**Mean nearest-neighbour distance of AlGaInAs3 (P3m1) as a function of biaxial strain in the (0001) plane**

For AlGaInAs3 (P3m1), we look for the biaxial strain in the (0001) plane at which the mean nearest-neighbour distance equals 2.521 Å within a tolerance of 0.002 Å. The answer is found by running PBE calculations in GPAW at several settings. Because runs are possible only at -4.5, -3, -1.5 and 0 %, any setting outside this list lies beyond what the data set can address.

The initial run is made at -4.5 % and gives 2.475 Å. The value so far was too low, and since stretching a crystal usually moves its atoms apart, the search moved to -1.5 %, which gave 2.510 Å. Drawing a straight line through the two most recent results puts the target at about -0.6 %. The closest setting that can be used is 0 %, which gives 2.521 Å. As this lies within the tolerance of the target, the search ended at this point.